Selection of a crystal with a chosen ionisation energy from films with (11-20) faces

The goal is a crystal with an ionisation energy of 5.854 eV, within 0.060 eV, from among 11 films with (11-20) faces. Each candidate is computed separately using LDA in CP2K 2026.2. All structures had been relaxed with PBE before these calculations.

Values of the band gap from earlier calculations are given below for all candidates.

| candidate | crystal structure | film | band gap (eV) |
|---|---|---|---|
| MgZnCdO3(11-20) | P3m1 | 6.3 Å | 0.9 |
| Al2Ga3Sb3As2(11-20) | R3m | 4.3 Å | 1.3 |
| ZnCdHgS3(11-20) | P3m1 | 6.1 Å | 1.5 |
| CaAl2Si2(11-20) | P-3m1 | 8.3 Å | 0.4 |
| Al2SbP(11-20) | R3m | 4.1 Å | 1.8 |
| GaAlN2(11-20) | P3m1 | 6.3 Å | 2.1 |
| Tl3ICl2(11-20) | P-6m2 | 6.9 Å | 2.3 |
| Cd3TeSe2(11-20) | P3m1 | 4.5 Å | 1.9 |
| Cd3SeS2(11-20) | P3m1 | 4.3 Å | 2.0 |
| Si3Ge2Sn(11-20) | P3m1 | 4.1 Å, H-capped | 2.1 |
| Si3GeSn2(11-20) | P3m1 | 8.4 Å, H-capped | 1.1 |

In earlier results for films with (11-20) faces, the band gap and the ionisation energy mostly rise together: a larger band gap comes with a higher ionisation energy. The search uses this.

For the first candidate, Cd3SeS2(11-20), the calculated ionisation energy is 6.116 eV. This is too high, so a crystal with a smaller band gap is next: Al2SbP(11-20), with 1.8 eV. It gives 5.705 eV. Joining the last two results by a straight line gives a band gap of about 1.9 eV for the target. Cd3TeSe2(11-20), whose band gap is 1.9 eV, is the nearest remaining choice and gives 5.832 eV. This crystal is the one sought, and the search ends.